Which of 8 crystals with the rock-salt structure that contain carbon has a Fermi velocity of 4.9 ×10⁵ m/s, within 0.1 ×10⁵ m/s? I calculate the Fermi velocity candidate by candidate with LDA in GPAW 26.7.0. Earlier calculations give the following mean nearest-neighbour distance for the candidates.

```
candidate,mean nearest-neighbour distance (Å)
TiC,2.1322
VC,2.0451
CrC,1.9990
SnC,2.3486
NbC,2.2078
WC,2.1580
ZrC,2.3156
GeC,2.1553
```

I guide the choice by a trend seen in earlier results for crystals with the rock-salt structure that contain carbon: those with a larger mean nearest-neighbour distance mostly have a higher Fermi velocity.

The first candidate is ZrC, which gives 5.6 ×10⁵ m/s.

The last value is too high. I continue with NbC, whose mean nearest-neighbour distance of 2.2078 Å is smaller, and get 8.3 ×10⁵ m/s.

The result for NbC moved away from the target, against the rule of thumb. The mean nearest-neighbour distance is clearly not all that counts. I continue the search. With the result above the target, I go to a smaller mean nearest-neighbour distance and calculate CrC (1.9990 Å). It gives 3.3 ×10⁵ m/s.

From a straight line through the previous two points, I expect the target at a mean nearest-neighbour distance of roughly 2.0658 Å. I calculate VC (2.0451 Å), the nearest one left, and obtain 4.9 ×10⁵ m/s.

That matches the target of 4.9 ×10⁵ m/s within the tolerance, and I stop after four runs.